# Identification of a crystal with the required net spin moment per atom among sheets that contain sulfur

Sought is the crystal among 9 sheets that contain sulfur with a net spin moment per atom of 0.28 μB, within 0.01 μB. The net spin moment per atom is calculated one candidate at a time with PBE+D3(BJ) in GPAW 26.7.0. The table below lists the mean nearest-neighbour distance of every candidate, as obtained in earlier calculations.

| candidate | form | mean nearest-neighbour distance (Å) |
|---|---|---|
| Hf2VS6 | 2 layers | 2.453 |
| Cr2SeS2 | turned 180°, S over Cr | 2.248 |
| VAlSe2S2 | single layer | 2.380 |
| V2AsPS6 | single layer | 2.235 |
| VSn2S6 | 2 layers | 2.452 |
| HfVS4 | 2 layers | 2.414 |
| TiVS4 | 2 layers | 2.365 |
| Ga2NiS4 | single layer | 2.288 |
| VSeS | 4 layers | 2.391 |

Earlier results for sheets that contain sulfur show that those with a larger mean nearest-neighbour distance mostly have a smaller net spin moment per atom. This is used to guide the choice of candidates.

A net spin moment per atom of 0.40 μB is obtained for V2AsPS6, the first candidate.

Too high. A larger mean nearest-neighbour distance is chosen next, that of Ga2NiS4 (2.288 Å), which yields 0.29 μB.

This matches 0.28 μB within the tolerance, so the search is concluded with this crystal.